At which biaxial strain in the (001) plane does the band gap of Zr2HfTiO8 (I-42m) reach 5.265 eV, within 0.010 eV? Calculations with G0W0@PBE in VASP answer this. Before these calculations, the structures were relaxed with r2SCAN. Only the settings 0, +0.75, +1.5 and +2.25 % are available for runs.

Starting at 0 %, the calculation gives 5.379 eV.

The search began at the edge of the available settings, where the result came out too high. This leaves one direction open, and the run with +1.5 % gives 5.258 eV.

This is within the tolerance of the target, so the search ends after two runs.